Suppose we need a crystal with a Fermi velocity of 10.003 ×10⁵ m/s, within 0.500 ×10⁵ m/s, from a set of 11 elemental crystals. Calculations with PBE+D3 in CP2K 2026.2 are done for one candidate after another. Earlier calculations provide the volume per atom of each candidate, and we list these values here.

| candidate | volume per atom (Å³) |
|---|---|
| Ca (bcc) | 44.215 |
| In (Cmce) | 29.754 |
| Se (Pm-3m) | 22.310 |
| In (I4/mmm) | 26.698 |
| Sb (bcc) | 27.124 |
| Au (fcc) | 17.160 |
| Hg (P6/mmm) | 28.419 |
| Sb (hcp) | 30.149 |
| As (R-3m) | 20.140 |
| Lu (hcp) | 27.694 |
| Al (fcc) | 16.040 |

Earlier results for elemental crystals show that those with a larger volume per atom mostly have a lower Fermi velocity. This guides the choice of the next candidate. The search opens with Au, whose Fermi velocity is 13.296 ×10⁵ m/s. Being above the target, this points to a larger volume per atom, so we try Se at 22.310 Å³. It yields 16.145 ×10⁵ m/s. Here the rule of thumb fails: Se lies further from the target, which shows that the volume per atom is not the only factor. Since the result is too high, we move to Sb (hcp), whose volume per atom of 30.149 Å³ is larger. Its result is 10.315 ×10⁵ m/s. That settles the search: this crystal is the one that was looked for.